Finding the right pressure for a target maximum atomic spin moment of Fe2Co3Au3 (Pmmm)

Using PW91 in SIESTA, we search for the pressure that gives Fe2Co3Au3 (Pmmm) a maximum atomic spin moment of 2.99 μB, within a tolerance of 0.01 μB. The crystal structures had been relaxed beforehand, using PBE. In this set of calculations, runs are possible at 0, 4, 8 and 16 GPa and nowhere in between.

Starting at 0 GPa, we obtain 3.03 μB. We started at the edge of the range and landed too high. From here the search can only go one way, so we try 8 GPa. This gives 2.96 μB. The last two runs, joined by a straight line, point to roughly 4.6 GPa. We take 4 GPa, the nearest option, which gives 2.99 μB. This lands close enough to 2.99 μB, and we stop.